Goal: find the biaxial strain in the (0001) plane at which AlGa2In3As3P3 (P31m) has a density of 4.713 g/cm³ within 0.007 g/cm³, using PET-OMAD-S calculations in UPET. Sampling is restricted to -1, -0.5, 0, +0.5 and +1 %, with nothing in between.

At 0 %, the first run gives 4.766 g/cm³. So far the result is too high. Because stretching a crystal usually lowers its density, the search turns to +1 %. The run there gives 4.693 g/cm³. A straight line through the last two runs reaches the target at about +0.73 %. The nearest available setting, +0.5 %, gives 4.728 g/cm³. Neither +0.5 % nor +1 % hits the target of 4.713 g/cm³ within the tolerance, although the two neighbouring settings bracket it. With 4.728 g/cm³, +0.5 % comes closest. On a straight line between their results, the target falls at about +0.71 %.